Calculations with PBEsol in GPAW are used to identify which of 11 crystals that contain gold has a maximum zone-centre phonon frequency without LO shift of 175.24 cm⁻¹, to within 7.00 cm⁻¹. They are done one candidate at a time.

For all candidates, the mean atomic mass is known in advance:

| candidate | structure | mean atomic mass (u) |
|---|---|---|
| LiAuS2 | Pnnm | 67.0 |
| Zn2AgAu | Heusler | 108.9 |
| NiAu3 | Cu3Au type | 162.4 |
| LiMgAuSn | F-43m | 86.7 |
| AuAsPI | Pmm2 | 107.4 |
| YAu | CsCl type | 142.9 |
| MnAlAu2 | Heusler | 119.0 |
| AgAuTe | Cmcm | 144.1 |
| Li2AuSn | F-43m | 82.4 |
| AlAu2 | I4/mmm | 140.3 |
| GaAuTe2 | I-42d | 130.5 |

For crystals that contain gold, earlier results indicate that a higher mean atomic mass mostly goes with a lower maximum zone-centre phonon frequency without LO shift, and the choice of candidates is guided by this.

We begin with MnAlAu2, which gives 219.27 cm⁻¹. This is too high, so a crystal with a higher mean atomic mass is chosen next: GaAuTe2, with a mean atomic mass of 130.5 u. It gives 202.20 cm⁻¹. From the last two results, a linear estimate places the target near a mean atomic mass of 148.7 u. AgAuTe, with 144.1 u, is the nearest candidate left and gives 190.51 cm⁻¹. A linear estimate from the last two results suggests a mean atomic mass of about 161.9 u. The closest remaining candidate is NiAu3, at 162.4 u, which yields 177.56 cm⁻¹. Since this is within the tolerance, this crystal is the one that was looked for.